Reaching a chosen transverse strain in FeCoNi2 (P4mm) by adjusting strain along [001] under uniaxial stress

Our aim is to tune the strain along [001] under uniaxial stress until the transverse strain of FeCoNi2 (P4mm) equals −0.47 % within 0.08 %, with every step computed using EAM in LAMMPS 22 Jul 2025. Runs can be made at -2, -1, +1 and +2 %, but not at values in between or beyond these.

Starting at +2 %, we obtain −0.82 %. The result up to this point is too low. It is known that a crystal that is stretched in one direction usually shrinks across it, so the setting has to be shifted accordingly, and with +1 % the calculation gives −0.43 %. Since this is within the tolerance, no further runs are needed, and the search ends after two runs. The runs, interpolated, put the setting for exactly −0.47 % at approximately +1.10 %.